Question: at which share of N replaced by P does the density of GaN (zinc blende) reach 4.13 g/cm³, within 0.10 g/cm³? Calculations with r2SCAN in the unnamed plane-wave code answer it. The only available settings are 0, 25, 50, 75 and 100 %.

The first run, at 50 %, gives 4.96 g/cm³. That is too high, and one run does not show which way to go, so a second run follows at 100 %: 4.13 g/cm³. The result is within tolerance, which ends the search after two runs.